# A search over the biaxial strain in the (001) plane for the density of Fe4TeSe3 (Pmm2)

The density of Fe4TeSe3 (Pmm2) depends on the biaxial strain in the (001) plane, and the task is to find the setting at which it equals 7.84 g/cm³ within 0.01 g/cm³. All calculations use PBEsol in VASP. The calculations are possible at the settings -1, 0, +1 and +2 % and at no others.

As a starting point, a run at 0 % yields 7.94 g/cm³. Stretching a crystal usually lowers its density, as is known from physics. With the current value too high, this fixes the side on which the next setting lies, and +2 % was therefore run. Its result was 7.74 g/cm³. A straight line through the last two results reaches the target at about +1.0 %. The nearest available setting is +1 %, which gives 7.84 g/cm³. This result lies close enough to the target, so no further runs are needed.